Which of 9 crystals of space group I2_12_12_1 that contain tin has a formation energy of 0.138 eV/atom, to within 0.030 eV/atom? The formation energy is obtained candidate by candidate from PET-OMat-S calculations in UPET 0.3.1.

Earlier calculations give the mean nearest-neighbour distance of each candidate, as listed in the following table.

\begin{tabular}{lr}
\hline
candidate & mean nearest-neighbour distance (Å) \\
\hline
GeSn2C & 2.28 \\
CdSnAsP & 2.60 \\
MgSnBiP & 2.66 \\
SiGeSn2 & 2.57 \\
ZnSnTeC & 2.31 \\
SiGe2Sn & 2.51 \\
SiGe2SnC4 & 1.98 \\
MgSnSbP & 2.65 \\
MgSnAsP & 2.58 \\
\hline
\end{tabular}

Earlier results for crystals of space group I2_12_12_1 that contain tin show that those with a larger mean nearest-neighbour distance mostly have a lower formation energy. This trend guides the choice of candidates. The initial calculation, for MgSnAsP, yields −0.313 eV/atom. This is too low, so a crystal with a smaller mean nearest-neighbour distance is taken next: ZnSnTeC, whose mean nearest-neighbour distance is 2.31 Å. It gives 0.442 eV/atom. By a linear estimate, the target corresponds to a mean nearest-neighbour distance of about 2.42 Å. SiGe2Sn, whose mean nearest-neighbour distance of 2.51 Å is nearest among the remaining candidates, yields 0.068 eV/atom. The search ended without a match. The results so far and the rule that guided the search place the wanted crystal at a mean nearest-neighbour distance between 2.31 Å and 2.51 Å, but none of the untried candidates lies in that range. The closest result was that of SiGe2Sn, at 0.068 eV/atom.